### Matching a required ionisation energy within films that contain nitrogen

The task in this entry is to find, among 13 films that contain nitrogen, one whose ionisation energy is 3.43 eV within 0.10 eV. Each candidate is calculated separately with PBE in GPAW. From earlier calculations, the candidates have the band gaps shown here.

| candidate | crystal structure | film | band gap (eV) |
|---|---|---|---|
| ZnGeN2(010) | Pna2_1 | 13.0 Å | 1.542 |
| BeSiN2(110) | I-42d | 10.1 Å | 2.404 |
| Ga2PN(11-20) | R3m | 5.3 Å | 0.650 |
| Sc2AlN3(010) | Immm | 8.9 Å | 0.690 |
| Al2InP2N(11-20) | P3m1 | 3.7 Å | 2.096 |
| InAlN2(11-20) | P3m1 | 8.3 Å | 0.932 |
| MgHfN2(110) | I-42d | 3.4 Å | 1.229 |
| Sr2NF(11-20) | R-3m | 7.6 Å | 0.554 |
| Sc2Al2InN5(110) | C2/m | 8.8 Å | 0.636 |
| Ge2N2O(110) | Imm2 | 5.9 Å | 1.413 |
| Si15P2N18(0001) | – | 7 Å, P at the surface | 1.464 |
| GaAlN2(100) | Pmn2_1 | 4.8 Å | 1.547 |
| AlBPN(11-20) | P3m1 | 9.5 Å | 1.622 |

For films that contain nitrogen, earlier results show that a higher ionisation energy mostly comes with a larger band gap. This guides my choice among the candidates. Al2InP2N(11-20) comes first and gives 5.74 eV. The value exceeds the target. Next comes InAlN2(11-20), with a smaller band gap of 0.932 eV, and it gives 5.26 eV. Too high. I therefore pick Sr2NF(11-20), whose band gap is smaller at 0.554 eV, and obtain 2.41 eV. A linear estimate from the last two results places the target near a band gap of 0.689 eV. The closest remaining candidate is Sc2AlN3(010) (0.690 eV). It gives 3.83 eV. On a straight line through the last two results the target lies at a band gap of about 0.652 eV, so I go to Ga2PN(11-20), which comes nearest among the rest at 0.650 eV. It yields 5.13 eV. The result for Ga2PN(11-20) moved away from the target, against the rule of thumb, so band gap is not all that counts. I continue the search. To bring the value down I take Sc2Al2InN5(110), whose band gap of 0.636 eV is smaller. It yields 3.45 eV. This crystal fits 3.43 eV, and it ends the search after six runs.